The goal is a maximum zone-centre phonon frequency without LO shift of 295 cm⁻¹, within 10 cm⁻¹. We test 11 crystals of space group R-3m one by one, using PET-MAD-S 1.6 in UPET 0.3.1.

The volume per atom of the candidates, from earlier calculations, is listed below.

| candidate | volume per atom (Å³) |
|---|---|
| Hf5C2N3 | 12.008 |
| Pb5Te2S3 | 29.937 |
| Na3Ag2Cl5 | 21.893 |
| NaBrF2 | 18.253 |
| NaInBr4 | 28.868 |
| NaLuS2 | 21.526 |
| YGa4N5 | 10.387 |
| AlInTe2 | 28.604 |
| Li4AgI5 | 27.313 |
| HfTaV4 | 15.622 |
| LuAgS2 | 20.685 |

For crystals of space group R-3m, volume per atom and maximum zone-centre phonon frequency without LO shift mostly move in opposite directions in earlier results. A larger volume per atom therefore suggests a lower maximum zone-centre phonon frequency without LO shift.

1. First, AlInTe2: the maximum zone-centre phonon frequency without LO shift is 265 cm⁻¹.
2. Since the value is too low, we try Li4AgI5. Its volume per atom of 27.313 Å³ is smaller. The result is 301 cm⁻¹.

This crystal is the one sought, and the search stops.